**Solving for the pressure at which TaNbCo6 (P4/mmm) reaches a target mean nearest-neighbour distance**

The target is a mean nearest-neighbour distance of 2.5433 Å for TaNbCo6 (P4/mmm), within 0.0020 Å. The setting to vary is the pressure. Each run uses PBE in GPAW. The search is limited to the settings 0, 4, 8, 12 and 16 GPa.

At 0 GPa, the first run yields 2.5698 Å. The value so far is too high. We know that pressure usually brings the atoms closer together. The next setting is therefore 4 GPa. It gives 2.5559 Å. From the last two runs, a straight line gives about 7.6 GPa. We take 8 GPa, the nearest setting. It returns 2.5431 Å. This matches the target of 2.5433 Å within the tolerance. The search ends after three runs.